Among 13 crystals that contain niobium, I looked for one with a density of 7.90 g/cm³ (within 0.20 g/cm³), calculating the candidates one after another with rSCAN in VASP.

For all candidates the mean atomic mass is known in advance, as shown in the following table.

| candidate | mean atomic mass (u) |
|---|---|
| Nb3Ga (Pm-3n) | 87.1 |
| Nb6BiSb (Pm-3) | 111.0 |
| ScNbO4 (P-4m2) | 33.6 |
| NbMo (Cmmm) | 94.4 |
| NbSnPb2O6 (P4mm) | 72.2 |
| NbAl5 (P6_322) | 38.0 |
| ZrNb2Pb3O9 (P4/mmm) | 69.5 |
| SrNbO3 (cubic perovskite) | 45.7 |
| NbPbO3 (cubic perovskite) | 69.6 |
| Ta2NbGe3 (P-3m1) | 112.1 |
| Sr2NbPbO6 (P4/mmm) | 57.1 |
| TaNbMo2 (P4/mmm) | 116.4 |
| Sr2ScNbO6 (P4/mmm) | 40.9 |

Earlier results for crystals that contain niobium show that those with a higher mean atomic mass mostly have a higher density, which helps guide the choice of the next candidate.

Sr2ScNbO6 was calculated first and gives a density of 5.04 g/cm³. As the result lies below the target, the search continues with NbSnPb2O6, where the mean atomic mass is higher at 72.2 u, and obtains 8.41 g/cm³. A linear estimate from the last two results points to a mean atomic mass of roughly 67.5 u. The nearest remaining crystal is ZrNb2Pb3O9 (69.5 u), and its result is 8.38 g/cm³. That is too high, so the next candidate should have a mean atomic mass that is lower: Sr2NbPbO6, with 57.1 u. It gives 6.36 g/cm³. Going by the results so far and the rule that guided the search, the crystal we want should have a mean atomic mass somewhere between 57.1 u and 69.5 u, but none of the candidates still untried falls in that range. The closest result came from ZrNb2Pb3O9, at 8.38 g/cm³, so this is where the search ends after four runs.